Adjusting biaxial strain in the (100) plane to reach a chosen effective hole mass in GeS (Pnma)

This search varies the biaxial strain in the (100) plane for GeS (Pnma). The target effective hole mass is 0.456 mₑ, within 0.005 mₑ. Each run is a calculation with rev-vdW-DF2 in VASP. The available settings are -1.5, -1, -0.5 and 0 %. No other setting can be run.

At 0 %, the first run gives 0.527 mₑ.

The value from the first run is too high. That run used an extreme setting, so only one direction is left. We take -1 % next. The result is 0.457 mₑ.

This lies within the tolerance. The search is complete after two runs.